Searching point defects in crystals that contain nitrogen for a wanted change in volume per atom

Among 13 point defects in crystals that contain nitrogen, we look for a change in volume per atom of -0.80 %. Anything within 0.20 % will do. The change in volume per atom comes from PET-OMAD-S calculations in UPET 0.3.1, done for one candidate after another. We already know the distance to the site's neighbours of every candidate from earlier calculations. Here they are.

```
candidate  crystal structure                                                                defect  mean distance to neighbours (Å)
Ta2Nb3N5               P-6m2                                                                 20% O                            2.270
AlGa4P2N3                R3m                                                              11.1% Si                            2.308
Ga5AsP2N2                R3m                                             C-doped, cell of 30 atoms                            2.065
TaNbVN3                 Amm2                                                               6.67% C                            2.150
InAlN2                    Cm                                                              11.1% Si                            1.801
ZrTiN2                P4/mmm                                                               6.25% O                            2.318
TiMo3N4                P-3m1                                                                 25% S                            2.416
TiN                   I4/mmm  Se-doped, −0.75% biaxial strain in the (001) plane, cell of 32 atoms                            2.328
Ta4NbN5                P-6m2                                                                 20% C                            2.216
Nb4N3                 I4/mmm                                             C-doped, cell of 35 atoms                            2.154
Hf4C3N                 Pm-3m                                                                 25% Y                            2.334
HfTi3C3N                 R3m                                                              8.33% Pb                            2.315
Ta3CN2                 P-6m2                                            Sb-doped, cell of 24 atoms                            2.379
```

For point defects in crystals that contain nitrogen, past results show a trend. When the distance to the site's neighbours is larger, the change in volume per atom is mostly larger as well. We let this guide the search.

1. Our first calculation is for HfTi3C3N with 8.33% Pb. It gives 3.18 %.
2. Above the target, so the next candidate should have a smaller distance to the site's neighbours. TaNbVN3 with 6.67% C, at 2.150 Å, gives 0.24 %.
3. Fit a straight line to the last two points. The target falls at a distance to the site's neighbours of roughly 2.092 Å. We pick C-doped Ga5AsP2N2 (2.065 Å), the nearest one left. We get -0.08 %.
4. From a straight line through the last two results, we expect the target near a distance to the site's neighbours of 1.874 Å. Among those left, InAlN2 with 11.1% Si is nearest, with 1.801 Å. There we get -0.79 %.

That is our crystal. In total we made four runs.